### Finding the pressure at which LiF (rock salt) reaches a chosen band gap

This part asks at which pressure the band gap of LiF (rock salt) comes to 9.48 eV, with a tolerance of 0.03 eV. To answer this, calculations were run with PBEsol in ABINIT. No settings other than 0, 1.5, 3, 4.5 and 6 GPa can be used in the calculations.

Starting at 0 GPa, the calculated value is 8.98 eV. Since the first result was too low and it came from the setting at the very end of the range, the search had to move in the only direction left. This led to 1.5 GPa, which gave 9.15 eV. From the last two runs, a straight line would reach the target near 4.4 GPa. Since the nearest available setting is 4.5 GPa, the next run uses it and gives 9.48 eV. The result is within the tolerance, so the search is complete after three runs.